The biaxial strain in the (010) plane at which HfTiV2O8 (Cmm2) attains a prescribed density

The question is at which biaxial strain in the (010) plane the density of HfTiV2O8 (Cmm2) reaches 5.848 g/cm³, within 0.020 g/cm³. It is answered by calculations with PET-OMat-S in UPET 0.3.1. At settings other than -2, -1, 0, +1 and +2 %, no runs could be done.

The search begins at 0 %, where the result is 5.745 g/cm³.

It is known that stretching a crystal usually lowers its density. With the current value too low, the search therefore moves to -1 %, where the result is 5.841 g/cm³. With 5.841 g/cm³ at -1 %, the target of 5.848 g/cm³ is met.